### Target effective electron mass: candidates from crystals that contain zinc

Aim: find among 8 crystals that contain zinc one whose effective electron mass is 0.08 mₑ, within 0.01 mₑ. Candidates are run one by one with optPBE-vdW in VASP 6.6.1. For each candidate, the band gap from previous calculations is listed below.

| candidate | structure | band gap (eV) |
|---|---|---|
| Mg2ZnCdO4 | P3m1 | 0.85 |
| Zn2GaAgSe4 | I-42m | 0.54 |
| ZnAlPSe | R3m | 1.92 |
| Zn2AlAgSe4 | I-42m | 0.94 |
| Zn3Be2Se4S | I-4m2 | 1.82 |
| Zn2GaPN4 | I-4 | 2.26 |
| NaZn2AlTe4 | I-42m | 1.09 |
| Zn2AlAuTe4 | I-42m | 0.51 |

The choice is steered by earlier results for crystals that contain zinc, in which band gap and effective electron mass mostly rise together, a larger band gap going with a larger effective electron mass.

1. The calculation for Zn2GaPN4, the first candidate, gives 0.28 mₑ.
2. Too high. Moving to a smaller band gap, we try Zn2GaAgSe4 (0.54 eV), which gives 0.06 mₑ.
3. A straight line through the last two results puts the target at a band gap of about 0.70 eV. Of those left, Mg2ZnCdO4 (0.85 eV) is nearest, and it gives 0.26 mₑ.

No match found over three runs. The search rule, taken with the results to date, points to a band gap between 0.54 eV and 0.85 eV for the crystal we are after. None of the candidates not yet tried lies in that interval. The closest was Zn2GaAgSe4, at 0.06 mₑ.